For TiO2 (P6_222), the goal is a density of 2.2 g/cm³, with a tolerance of 0.1 g/cm³. The setting to vary is the share of Ti replaced by Ge, and each run is a revTPSS calculation in VASP. The available runs cover 0, 33.3, 66.7 and 100 % and nothing in between.

The search opens at 66.7 %, where the result is 3.0 g/cm³. The value is above the target. One point gives no direction, so we try 100 % next and get 3.5 g/cm³. Drawing a straight line through the last two points puts the target near 13 %. The closest setting we can use is 0 %, and it yields 2.2 g/cm³. With the target reached within the tolerance, no further runs are needed. In total the search took three runs.